## Setting the ionisation energy of ZrHfSnSe6 (single layer) with the biaxial strain in its plane: a worked example

Which biaxial strain in its plane gives ZrHfSnSe6 (single layer) an ionisation energy of 6.18 eV? We accept any result within 0.02 eV. To find out, we run LDA calculations in SIESTA 5.4.2. Before these calculations, the structures were relaxed. The method used for that step was PBEsol. Keep in mind that only a few settings are available. They are 0, +1.5, +3 and +4.5 %.

At 0 %, the first calculation yields 5.93 eV. A result that is too low at the outermost setting leaves only one direction open. The subsequent run therefore used +1.5 %, for which the value was 6.06 eV. From the last two runs, a linear estimate gives about +2.9 %. The nearest available setting is +3 %. It yields 6.18 eV. This is within the tolerance. So the search stops here.